Calculations with PET-OMAD-S in UPET are made, one candidate after another, to find which of 10 crystals of space group Pnnm reaches a Grüneisen parameter of 1.403 within 0.020.

Previous calculations have established the Debye temperature of all candidates. The values are collected in the table that follows.

| candidate | elastic Debye temperature (K) |
|---|---|
| RuP2 | 582.03 |
| RuAs2 | 446.70 |
| FeAs2 | 466.05 |
| RuSe2 | 393.17 |
| FeS2 | 695.18 |
| OsS2 | 472.12 |
| FeP2 | 726.26 |
| CdCl2 | 211.65 |
| OsAs2 | 398.12 |
| FeTe2 | 338.81 |

Earlier results for crystals of space group Pnnm show that those with a higher Debye temperature mostly have a smaller Grüneisen parameter. This guides the choice of candidates. Starting with RuSe2, one obtains a Grüneisen parameter of 1.586. This is too high, so a crystal with a higher Debye temperature is taken next: RuP2, whose Debye temperature is 582.03 K. It gives 1.037. A straight line through the last two results places the target at a Debye temperature of about 456.12 K. Of the remaining candidates, RuAs2 comes nearest (446.70 K), and it gives 1.556. According to a linear estimate, a Debye temperature of approximately 486.59 K should meet the target. The nearest of the remaining crystals is OsS2, whose Debye temperature is 472.12 K, and the calculation gives 1.385. This crystal is the one sought, and the search concludes after four runs.